The aim is to identify, among 14 crystals of two elements, a crystal whose band gap is 5.138 eV within 0.100 eV. Candidates are calculated sequentially with PBE0, using VASP 6.6.1. The calculations used structures previously relaxed with rev-vdW-DF2.

The table below gives the known mean atomic mass of every candidate.

| candidate | mean atomic mass (u) |
|---|---|
| Sn5O6 (P2_1/c) | 62.7 |
| BN (P-6m2) | 12.4 |
| ClF3 (Cmc2_1) | 23.1 |
| BN (P6_3/mmc) | 12.4 |
| MnCl2 (R-3m) | 41.9 |
| ZnCl2 (R-3m) | 45.4 |
| PbO (Pmn2_1) | 111.6 |
| InBr3 (P2_1/c) | 88.6 |
| InCl3 (P2_1/c) | 55.3 |
| MoO3 (Cmcm) | 36.0 |
| CrBr3 (R-3) | 72.9 |
| BrF3 (Cmc2_1) | 34.2 |
| BN (zinc blende) | 12.4 |
| NiCl2 (R-3m) | 43.2 |

The selection relies on a trend seen in earlier results for crystals of two elements: a higher mean atomic mass mostly accompanies a smaller band gap.

1. BN (zinc blende) is calculated first. Its band gap is 6.542 eV.
2. This is above the target, so a crystal with a higher mean atomic mass is taken next: MnCl2, with a mean atomic mass of 41.9 u. It gives 5.633 eV.
3. A linear estimate from the last two results puts the target near a mean atomic mass of 58.0 u. The nearest remaining candidate is InCl3 (55.3 u), which yields 5.081 eV.

The value is within the tolerance of the target, so this is the crystal that was looked for, and three runs were needed.